The question: which of 12 crystals of the Cu3Au type has a minimum optical phonon frequency of 112 cm⁻¹, within 5 cm⁻¹? We calculate the minimum optical phonon frequency with WC in SIESTA, one candidate at a time.

The table lists the mean nearest-neighbour distance of each candidate, as known from earlier calculations.

\begin{tabular}{lr}
\hline
candidate & mean nearest-neighbour distance (Å) \\
\hline
Ni3Pd & 2.54 \\
AgAu3 & 2.88 \\
CuAg3 & 2.80 \\
FeAu3 & 2.84 \\
BaIn3 & 3.49 \\
SrIn3 & 3.39 \\
InAg3 & 2.95 \\
NiAu3 & 2.80 \\
Ni3Ru & 2.51 \\
CaIn3 & 3.29 \\
TiPd3 & 2.74 \\
TiZn3 & 2.72 \\
\hline
\end{tabular}

For crystals of the Cu3Au type, earlier results suggest a simple rule: a larger mean nearest-neighbour distance mostly means a lower minimum optical phonon frequency. We follow it here. The first candidate is CuAg3, and its minimum optical phonon frequency comes out as 123 cm⁻¹. The value is too high. Going to a larger mean nearest-neighbour distance, the next candidate is AgAu3 at 2.88 Å, giving 109 cm⁻¹. This is the crystal we were looking for, found after two runs.